The target is a band gap of 3.230 eV ± 0.005 eV for Al3Ga2InN6 (P3m1). The biaxial strain in the (10-10) plane is varied and each setting is evaluated with PBE0 in VASP 6.6.1. Geometries were taken from a preceding PBE relaxation. Calculations are available only at the following settings: -2.4, -1.6, -0.8 and 0 %.

At −0.8 %, the initial calculation yields 3.165 eV. Too low. To determine the trend, a second run is made at −2.4 %, yielding 3.232 eV. The target of 3.230 eV is thus reached within tolerance after two runs. The interpolated setting for exactly 3.230 eV is about −2.352 %.